The task for ZnCdCl4 (single layer) is to find the biaxial strain in its plane that brings its band gap to 5.444 eV, within 0.006 eV, using HSE06 calculations in VASP. Structures were relaxed beforehand with PBE. Available settings for the runs: 0, +0.5, +1 and +2 %, and no others.

The search starts at 0 %, which gives 5.500 eV.

With the starting run at the edge of the range and its value too high, all remaining candidates lie on one side. Result for +1 %: 5.447 eV.

Close enough to 5.444 eV. Done after two runs.